Finding the strain along [110] under uniaxial stress that gives ZrO2 (P4_2/nmc) its wanted minimum direct gap

For ZrO2 (P4_2/nmc), we search for the strain along [110] under uniaxial stress that yields a minimum direct gap of 3.766 eV within 0.020 eV, running PBEsol calculations in VASP. Only the settings 0, +1.2, +2.4 and +3.6 % enter the calculations, so the answer must come from among them.

Starting at 0 %, we find 4.095 eV. With the first run at the edge of the range and its value too high, every remaining candidate lies on one side. The search turns to +2.4 % and obtains 3.880 eV.

A linear estimate places the target at about +3.7 %. Taking the nearest available setting, +3.6 %, we obtain 3.756 eV. This is within the tolerance of the target value, so the search ends.